The density of LuNi4Sn (F-43m) is to be brought to 10.229 g/cm³, within 0.006 g/cm³, by a suitable choice of biaxial strain in the (001) plane. The calculations use MACE-MPA-0 in MACE. Only the settings -1, -0.5, 0, +0.5 and +1 % are available for runs.

Starting at 0 %, the calculation gives 10.295 g/cm³. It is known that stretching a crystal usually lowers its density. As the value obtained so far is too high, the search moves to +1 %, and the result there is 10.229 g/cm³. This is within the tolerance of the target, so the search ends after two runs.